Matching a wanted minimum direct gap within a set of crystals that contain arsenic

Which of 14 crystals that contain arsenic has a minimum direct gap of 0.600 eV, within 0.080 eV? The minimum direct gap is calculated for one candidate at a time, with HSE06 in VASP. The crystal structures were relaxed beforehand with another method, LDA. The following table lists the candidates with their mean atomic mass, known beforehand.

```
candidate       structure  mean atomic mass (u)
Al2Ga3As2P3           R3m                  50.6
Al2Ga3Sb3As2          R3m                  77.8
In3AsP2              P3m1                  80.2
GaInSbAs             P3m1                  95.3
GaAs          zinc blende                  72.3
Al3GaAsP3             R3m                  39.8
Al3As2P             I-4m2                  43.6
Ga4AsP3              Pmm2                  55.8
Al3Ga3As5P           P3m1                  58.0
PdAs2                C2/c                  85.4
AlGaIn4As6           P3m1                  83.8
GaInAs2             P-4m2                  83.6
Al2BiAs               R3m                  84.5
CaBe2As2            P-3m1                  41.6
```

Among crystals that contain arsenic, a higher mean atomic mass mostly goes with a smaller minimum direct gap. This follows from earlier results and guides the search. GaInAs2 is the first candidate. It gives 0.892 eV. Too high. A crystal with a higher mean atomic mass is next. GaInSbAs has 95.3 u and gives 0.627 eV. This crystal is the one we looked for. The search ends here.